The task is to find which of 11 crystals of two elements has a density of 8.48 g/cm³, within 0.30 g/cm³. We calculate the density one candidate at a time with r2SCAN in GPAW 26.7.0. Each candidate's mean atomic mass is already known and appears below.

\begin{tabular}{lrr}
\hline
candidate & structure & mean atomic mass (u) \\
\hline
TiGe2 & Immm & 64 \\
ZrZn2 & cubic Laves & 74 \\
CaGa2 & cubic Laves & 60 \\
PdSb & NiAs type & 114 \\
Si7Ge & R3 & 34 \\
SiO2 & P6\_422 & 20 \\
AgPt3 & Cu3Au type & 173 \\
LaZn & CsCl type & 102 \\
Nb3Cu & Cu3Au type & 86 \\
OsSe2 & rutile & 116 \\
ZnSe & P3m1 & 72 \\
\hline
\end{tabular}

Within crystals of two elements, a higher mean atomic mass mostly means a higher density, as earlier results show. This trend steers the selection.

The search begins with TiGe2. Its density comes out at 6.71 g/cm³.

That is too low, so the next candidate has a higher mean atomic mass: ZrZn2, at 74 u. It gives 7.44 g/cm³.

From the last two results, a linear estimate gives a mean atomic mass of about 88 u. The closest candidate left is Nb3Cu (86 u), which gives 8.60 g/cm³.

This crystal fits the target of 8.48 g/cm³, and the search stops here.